# The maximum zone-centre phonon frequency without LO shift across crystals of space group R3m that contain phosphorus: a search for one value

The task: find, among 12 crystals of space group R3m that contain phosphorus, a crystal whose maximum zone-centre phonon frequency without LO shift is 775 cm⁻¹, within 20 cm⁻¹. Each candidate gets its own GFN1-xTB calculation in tblite. Our starting point is the mean atomic mass of each candidate, listed below.

| candidate | mean atomic mass (u) |
|---|---|
| AlInP2 | 51 |
| Al4As3P | 45 |
| GaAlP2 | 40 |
| In4As3P | 89 |
| Ga4SbAsP2 | 67 |
| Al2GaInBP5 | 40 |
| Ga4As3P | 67 |
| Al8As4P3N | 39 |
| Al5As4P | 47 |
| B5As2P3 | 30 |
| GaIn4AsP4 | 73 |
| B5P3N2 | 17 |

Earlier results for crystals of space group R3m that contain phosphorus show that those with a higher mean atomic mass mostly have a lower maximum zone-centre phonon frequency without LO shift. We use this to guide the choice. We begin the search with In4As3P and obtain 335 cm⁻¹. We need a higher value, so we choose Al5As4P, with a lower mean atomic mass of 47 u. Its result is 418 cm⁻¹. Since the value lies below the target, we move to a lower mean atomic mass and take B5P3N2, at 17 u. It yields 989 cm⁻¹. A linear estimate from the last two results points to a mean atomic mass of about 28 u. We take B5As2P3, at 30 u the closest remaining candidate, and obtain 765 cm⁻¹. So this is the crystal we want. The search takes four runs in total.